### Finding the share of As replaced by N at which Al2Ga3InAs6 (P31m) reaches a target band gap

The band gap of Al2Ga3InAs6 (P31m) is to be brought to 2.12 eV, within 0.08 eV, by choosing the share of As replaced by N. The calculations use VASP with PBE. The structures entering these calculations are those obtained earlier by relaxation with PBEsol. Calculations can be done at 0, 33.3, 66.7, 83.3 and 100 % and at no other setting.

The first value, obtained at 33.3 %, is 0.79 eV. The value is too low. Since a single run does not show the direction, a second one follows at 66.7 % and gives 1.28 eV. Since the last step fell short, the next run goes further, to 83.3 %, and gives 1.37 eV. The last change went the right way without reaching the target. Continuing to 100 % gives 2.14 eV. The result lies close enough to 2.12 eV, so the search stops after four runs.